Among 13 crystals of space group R-3m, the task is to identify a crystal whose elastic constant C44 equals 40.2 GPa within 7.0 GPa. Each candidate in turn is calculated with MACE-MPA-0 in MACE. The following table collects the mean nearest-neighbour distance of every candidate, taken from earlier calculations.

| candidate | mean nearest-neighbour distance (Å) |
|---|---|
| ZrNbO4 | 2.189 |
| Ca3Li3CdPb | 3.367 |
| MnCdSe2 | 2.779 |
| TiTaB2 | 2.273 |
| Zr5C2O3 | 2.298 |
| V5CN4 | 2.029 |
| LaYSb2 | 3.167 |
| Y4GaAgHg2 | 3.154 |
| MgGa2Sb2 | 2.719 |
| TaCu | 2.776 |
| AlCo2Rh | 2.522 |
| NbSiO4 | 1.961 |
| BaAu4Sb2 | 2.862 |

For crystals of space group R-3m, it is known from earlier results that the mean nearest-neighbour distance and the elastic constant C44 mostly move in opposite directions: those with a larger mean nearest-neighbour distance tend to have a lower elastic constant C44. This served as a guide in choosing. Starting with TiTaB2, the calculated elastic constant C44 is 180.5 GPa. With the result too high, LaYSb2 is chosen next for its larger mean nearest-neighbour distance of 3.167 Å. It gives 44.7 GPa. With this result the search is complete: this crystal is the one that was looked for, and it took two runs to find it.